This entry documents a search among 12 crystals that contain iron for a net spin moment per atom of 0.358 μB (tolerance 0.040 μB), evaluating candidates individually with PBEsol in VASP.

For reference, the densities of states near the Fermi level of the candidates, taken from earlier calculations, are as follows.

| candidate | structure | DOS within 0.2 eV of the Fermi level (states/eV per atom) |
|---|---|---|
| FeMoSi2 | P2_1 | 0.8 |
| FeCoNi3Pt3 | P-4m2 | 1.2 |
| Fe2N | P-3m1 | 1.1 |
| SrCaFeBiO6 | F-43m | 0.3 |
| MnFe2Pt | I4/mmm | 0.9 |
| Cr5Fe | Cmmm | 1.0 |
| Ba2TiFeO6 | P4/mmm | 0.2 |
| La2VFeO6 | P4/mmm | 0.5 |
| ScFe3B2 | P6/mmm | 0.8 |
| GaFe2Sb | Pmn2_1 | 0.6 |
| FeGe | P2_13 | 0.8 |
| Fe3Ni3Pt2 | P4mm | 0.9 |

The choice of candidate is guided by earlier results for crystals that contain iron: where the density of states near the Fermi level is higher, the net spin moment per atom is mostly larger as well.

1. The first calculation, for GaFe2Sb, yields 0.914 μB.
2. To bring the result down, a crystal with a lower density of states near the Fermi level is chosen, namely SrCaFeBiO6 at 0.3 states/eV per atom, and it yields 0.289 μB.
3. This result is too low. A crystal with a higher density of states near the Fermi level is therefore next. This is La2VFeO6, with a density of states near the Fermi level of 0.5 states/eV per atom. It gives 0.341 μB.

With this result the target of 0.358 μB is met within the tolerance, and this crystal is therefore the answer.